It was to be found at which biaxial strain in the (001) plane the band gap of MgZnO2 (P4/mmm) comes to 3.39 eV, within 0.01 eV. For this, calculations were run with HSE06@PBE in GPAW. The crystal structures had been relaxed with PBEsol before these calculations were made. Only -0.75, 0, +0.75 and +1.5 % are available as settings for these runs.

The search was started at 0 %, where 3.49 eV was obtained.

Too high a value was obtained, and one run does not show which way to go. A second run at +0.75 % gave 3.39 eV. The search was finished after two runs: at +0.75 %, 3.39 eV was obtained, which meets the target of 3.39 eV.